## Search among crystals of space group R3m by longitudinal speed of sound

Sought is the one among 11 crystals of space group R3m whose longitudinal speed of sound equals 4.168 km/s within 0.100 km/s. Each candidate is calculated in turn with PET-MAD-S 1.6 using UPET 0.3.1.

Earlier calculations give the following values of volume per atom for the candidates.

```
candidate	volume per atom (Å³)
HgSnBi2	38.543
TiTa2NbC4	10.923
AlInBiP	28.474
Al3Ga2AsP4	20.887
In3Au2Pd	22.182
Y4GaN5	16.928
Na2Zr3Cl8	23.901
Hg5Se4S	29.056
Ge5Pb3	28.851
VGe2Sb	19.751
Al3In2As3P2	24.028
```

In earlier results for crystals of space group R3m, those with a larger volume per atom were mostly the ones with a lower longitudinal speed of sound. This is used to pick the next candidate.

Starting with HgSnBi2, the calculation gives 2.478 km/s.

With the value below the target, Hg5Se4S is tried next for its smaller volume per atom of 29.056 Å³. The result is 2.877 km/s.

For In3Au2Pd, chosen for its smaller volume per atom of 22.182 Å³ after a result that was too low, the calculation gives 2.890 km/s.

This is too low, so a crystal with a smaller volume per atom comes next: Y4GaN5, whose volume per atom is 16.928 Å³. It gives 5.830 km/s.

Next is VGe2Sb, with a volume per atom of 19.751 Å³, closest among the remaining candidates to the estimate of 19.898 Å³ from a straight line through the last two results. It gives 3.563 km/s.

For a target of 4.168 km/s, the expected volume per atom range is 16.928 Å³ to 19.751 Å³, given the results so far and the rule that steered the search. Among the candidates not yet tried, none lies in it. The closest computed value is 3.563 km/s, belonging to VGe2Sb.